For Ge3SnSe3S (Pmm2), I need the pressure that brings the density to 6.11 g/cm³, within 0.04 g/cm³. The runs use LDA in CP2K 2026.2. Only 0, 2, 4 and 8 GPa can be computed, so I stay with those.

Starting point 0 GPa. Result: 5.72 g/cm³. So far the result is too low. I know that pressure raises the density. That points to 2 GPa, and there I got 5.93 g/cm³. From a straight line through the last two runs: about 3.7 GPa. Next run at 4 GPa, the closest I can use. Result: 6.11 g/cm³. This result is within the tolerance, so no further runs are needed.